This part concerns GaAl3N4 (P3m1). Using r2SCAN calculations in VASP 6.6.1, I search for the strain along [0001] under uniaxial stress at which its minimum direct gap is 3.76 eV, give or take 0.02 eV. I can only run calculations at the following settings: -0.8, 0, +0.8 and +1.6 %.

I started at 0 %, which gives 3.90 eV. The value is above the target, and with a single point I cannot tell which way to move. I tried +0.8 % next and got 3.82 eV. Drawing a straight line through the last two results, I estimate the target at roughly +1.40 %. I ran the closest available setting, +1.6 %, and got 3.73 eV. I found no setting that works. The target of 3.76 eV falls between the results for +0.8 % and +1.6 %, and there is no available setting between these two. Both results miss the tolerance. The closest is +1.6 %, at 3.73 eV. Interpolating linearly, I estimate that the target would be reached at about +1.33 %.

The runs described in this report are summarised below in the order they were made.

| strain (%) | minimum direct gap (eV) |
|---|---|
| 0 | 3.90 |
| 0.8 | 3.82 |
| 1.6 | 3.73 |